Using the chgnet package with CHGNet 0.3.0, 12 crystals that contain tin are screened one at a time for an elastic constant C44 of 32.3 GPa, within 2.0 GPa. From earlier calculations, the mean nearest-neighbour distance of each candidate is:

| candidate | mean nearest-neighbour distance (Å) |
|---|---|
| WSn3Pb3O12 (R3) | 2.09 |
| ZnSnN2 (P3m1) | 2.06 |
| Ti2MnSnO6 (R3) | 1.98 |
| BaSnSO2 (P4/mmm) | 2.39 |
| PtSn2 (fluorite) | 2.82 |
| MgCd3Sn4O8 (P3m1) | 2.10 |
| IrSn2 (fluorite) | 2.78 |
| Tl2SnF6 (P-3m1) | 2.23 |
| BaSnO3 (cubic perovskite) | 2.27 |
| ZnSnP2 (I-42d) | 2.43 |
| ZnSnPF (P4/mmm) | 2.37 |
| Mg2Sn (antifluorite) | 2.95 |

Among crystals that contain tin, a larger mean nearest-neighbour distance has mostly gone with a lower elastic constant C44 in earlier results, and the search uses this as a guide. Mg2Sn was calculated first and gives 4.0 GPa. Too low. Moving to a smaller mean nearest-neighbour distance, the next candidate is ZnSnPF (2.37 Å), which gives 5.1 GPa. With the result too low, the search moves to Ti2MnSnO6, whose mean nearest-neighbour distance is 1.98 Å, a smaller value. It yields 31.0 GPa. That matches the target of 32.3 GPa, and the search ends after three runs.